**Picking a crystal with a given band gap from crystals that contain sodium**

Goal: among 10 crystals that contain sodium, find one whose band gap is 2.0 eV, allowing 0.1 eV either way. We run r2SCAN in VASP for one candidate at a time. The table below lists the volume per atom for each candidate, as found in earlier calculations.

```
candidate,structure,volume per atom (Å³)
Na6CdSn2,C2/m,28.88
KNaNb2O6,P4/mmm,12.53
NaHgCl3,cubic perovskite,29.03
Na2Ta4O11,R-3c,12.07
Na2Ti3Cl8,R3m,21.42
NaTaO3,R-3c,11.83
NaPt3B,P6/mmm,14.81
NaO,P6_3/mmc,15.76
Na2Se3,Cmc2_1,24.63
KNaAlGaTe4,I222,31.05
```

Among crystals that contain sodium, a larger volume per atom has mostly gone together with a smaller band gap in earlier results, which helps guide the choice here.

Starting with Na2Ta4O11, we get 4.0 eV. That is too high, so we pick a crystal with a larger volume per atom next: Na2Ti3Cl8, whose volume per atom is 21.42 Å³. It gives 0.6 eV. Drawing a straight line through the last two points, the target should be near a volume per atom of 17.57 Å³. We take NaO (15.76 Å³), the nearest one left, and get 0.0 eV. For NaO, the value went the wrong way despite the rule of thumb. Clearly the volume per atom does not tell the whole story, but we keep going. To bring the value up, we choose a crystal with a smaller volume per atom, namely KNaNb2O6 (12.53 Å³). The result is 2.0 eV. This crystal meets the target of 2.0 eV within the tolerance, and the search ends.